The question was which of 15 magnesium-doped crystals that contain nitrogen had a change in volume per atom of -0.95 %, within 0.10 %. We calculated the change in volume per atom one candidate at a time, with PET-OMat-S in UPET. The table below gave the distance to the site's neighbours for every candidate, taken from earlier calculations.

```json
[
  {"candidate": "Sc5GaN6", "crystal structure": "C2/m", "defect": "Mg-doped, cell of 24 atoms", "mean distance to neighbours (Å)": 2.2636},
  {"candidate": "Sc7AlN8", "crystal structure": "Cmmm", "defect": "Mg-doped, cell of 32 atoms", "mean distance to neighbours (Å)": 2.3078},
  {"candidate": "Al2GaIn3N6", "crystal structure": "Cm", "defect": "Mg-doped, cell of 36 atoms", "mean distance to neighbours (Å)": 2.1187},
  {"candidate": "AlGaB2N4", "crystal structure": "Cm", "defect": "Mg-doped, cell of 32 atoms", "mean distance to neighbours (Å)": 1.9474},
  {"candidate": "Sc2InN3", "crystal structure": "P-3m1", "defect": "Mg-doped, cell of 36 atoms", "mean distance to neighbours (Å)": 2.3098},
  {"candidate": "InAuGe2N4", "crystal structure": "I-4", "defect": "Mg-doped, cell of 32 atoms", "mean distance to neighbours (Å)": 2.1835},
  {"candidate": "Al2GaN3", "crystal structure": "Cmc2_1", "defect": "Mg-doped, cell of 24 atoms", "mean distance to neighbours (Å)": 2.0509},
  {"candidate": "Ga4PN3", "crystal structure": "P3m1", "defect": "Mg-doped, cell of 32 atoms", "mean distance to neighbours (Å)": 2.0684},
  {"candidate": "ScAl2GaN4", "crystal structure": "P3m1", "defect": "Mg-doped, cell of 32 atoms", "mean distance to neighbours (Å)": 2.0775},
  {"candidate": "InAlN2", "crystal structure": "P3m1", "defect": "Mg-doped, cell of 36 atoms", "mean distance to neighbours (Å)": 2.1537},
  {"candidate": "Ga3AlN4", "crystal structure": "P3m1", "defect": "Mg-doped, cell of 32 atoms", "mean distance to neighbours (Å)": 2.0493},
  {"candidate": "Al2GaInN4", "crystal structure": "P-42m", "defect": "Mg-doped, cell of 32 atoms", "mean distance to neighbours (Å)": 2.0623},
  {"candidate": "GaAl3N4", "crystal structure": "Pm", "defect": "Mg-doped, cell of 32 atoms", "mean distance to neighbours (Å)": 2.0615},
  {"candidate": "Sc5InN6", "crystal structure": "P2/m", "defect": "Mg-doped, cell of 24 atoms", "mean distance to neighbours (Å)": 2.3066},
  {"candidate": "Ga2PN", "crystal structure": "P3m1", "defect": "Mg-doped, cell of 36 atoms", "mean distance to neighbours (Å)": 1.9991}
]
```

For magnesium-doped crystals that contain nitrogen, earlier results suggested that when the distance to the site's neighbours was larger, the change in volume per atom was mostly smaller. That steered the choice.

1. First up was Mg-doped Ga2PN. Its change in volume per atom was 0.06 %.
2. To bring the value down, the next pick had a larger distance to the site's neighbours. It was Mg-doped Al2GaIn3N6, whose distance to the site's neighbours was 2.1187 Å, and the result was 1.39 %.
3. For Mg-doped Al2GaIn3N6 the value went the wrong way, which showed that distance to the site's neighbours did not tell the whole story. The search continued. With the result above the target, we chose Mg-doped Sc2InN3, which had a larger distance to the site's neighbours at 2.3098 Å, and got -1.00 %.

That result met the target, and we were done after three runs.